Selecting a crystal from films that contain oxygen by its electron affinity

The task is to identify, among 8 films that contain oxygen, a crystal whose electron affinity equals 4.957 eV within 0.100 eV. Calculations are performed with PBEsol in GPAW for one candidate at a time. Values of the band gap from earlier calculations are available for all candidates and are listed below.

```
candidate         crystal structure                   film  band gap (eV)
ZrHfO4(010)                  P2_1/m                  5.2 Å            3.0
LaLuO3(001)                    Pnma                  5.8 Å            3.1
Ti2SO3(001)                       –  9 Å, S at the surface            2.0
Al2O3(10-11)                   R-3c                  3.9 Å            3.4
TiO2(110)                  I4_1/amd                  5.3 Å            2.9
ScAl2InO6(10-10)              P-3m1                  5.6 Å            2.4
SnSiO4(100)                  Pmn2_1                  5.9 Å            1.4
Sr2ZnWO6(010)                P2_1/c                  8.4 Å            2.3
```

Since earlier results for films that contain oxygen show a smaller electron affinity mostly accompanying a larger band gap, this relation serves as a guide in the search. For SnSiO4(100), with which the search opens, the result is 6.126 eV. The result is above the target, so we continue with Sr2ZnWO6(010), a candidate with a larger band gap (2.3 eV), and obtain 3.572 eV. By a straight line through the last two results, the target lies near a band gap of 1.8 eV. Ti2SO3(001) comes closest among the rest (2.0 eV) and gives 5.203 eV. The search ends here without a match. Judging from the results so far and the rule that guided the selection, the sought crystal should have a band gap between 2.0 eV and 2.3 eV, yet none of the untried candidates falls within that interval. The closest result was that of Ti2SO3(001), with 5.203 eV.